# A screen of crystals of space group P3m1 for a chosen density of states near the Fermi level

Which of 12 crystals of space group P3m1 has a density of states near the Fermi level of 0.17 states/eV per atom, within 0.02 states/eV per atom? The density of states near the Fermi level is calculated for one candidate at a time with PBE in CP2K 2026.2. Previous calculations have determined the volume per atom of each candidate. These values are collected in the table below.

| candidate | volume per atom (Å³) |
|---|---|
| TiNbV2N4 | 11.2 |
| Si2Ge5C | 20.1 |
| Sr2In2SnPb | 34.5 |
| HfMoCN | 11.2 |
| Si5C3 | 11.7 |
| GaInSbP | 28.4 |
| WMoN2 | 11.9 |
| Al3CuIrMo3 | 15.9 |
| In3Sb2P | 33.3 |
| Al2AsN | 16.4 |
| HfTaWC3 | 11.2 |
| Si2Ge3Pb | 25.6 |

Previous results for crystals of space group P3m1 point to a common trend, in which candidates with a larger volume per atom mostly have a lower density of states near the Fermi level. This trend is used to pick the next candidate. The first crystal to be calculated is In3Sb2P, and the result is 0.07 states/eV per atom. Because the value is too low, the search turns to GaInSbP, which has a smaller volume per atom (28.4 Å³). The calculation gives 0.16 states/eV per atom. The search is complete after two runs, because this crystal matches the target within the tolerance.